Goal: a density of 7.044 g/cm³ (within 0.030 g/cm³) for Sr2HfSnO6 (P4/mmm), to be reached by adjusting the pressure. All runs used PBE in VASP 6.6.1. The runs were limited to 0, 4, 8 and 16 GPa. No other settings were possible.

The first run, at 0 GPa, gave 6.725 g/cm³. So far the result was too low. It is known that pressure raises the density. On that basis 4 GPa was chosen next. It gave 6.893 g/cm³. The last two results, joined by a straight line, put the target near 7.6 GPa. The next run was at 8 GPa, the closest available, and gave 7.048 g/cm³. The result lay within the tolerance, so the search stopped there.